Task: find the strain along [1-100] under uniaxial stress that gave Pb2SeS (R-3m) a volume per atom of 28.753 Å³, to within 0.009 Å³. The calculations were done with PBE in CP2K. Calculations were limited to the settings -1.5, -1, -0.5 and 0 %.

A first run was made at 0 %. It gave 28.922 Å³. At this stage the value was too high. It is known that stretching a crystal usually gives it more volume. The search therefore continued with -0.5 %, and the result was 28.865 Å³. A straight line through the last two runs reached the target at about -1.48 %. The nearest available setting was -1.5 %, which gave 28.750 Å³. This fell within the tolerance, so the search was complete after three runs.